The aim here is to find the biaxial strain in the (100) plane at which Y2PCl3 (P4/mmm) has a mean nearest-neighbour distance of 2.574 Å, within 0.006 Å. The mean nearest-neighbour distance was calculated with PBE in SIESTA. Runs could be performed only at -4.5, -3, -1.5 and 0 %.

The first run, at 0 %, gives 2.691 Å. At this point the value is too high. It is known that stretching a crystal usually moves its atoms apart. Following this, we chose -3 %, which gives 2.610 Å. Fitting a straight line to the last two points gives an estimate of about -4.3 %. The next run is at the nearest available setting, -4.5 %, and gives 2.570 Å. This is within the tolerance of the target, and the search ends here.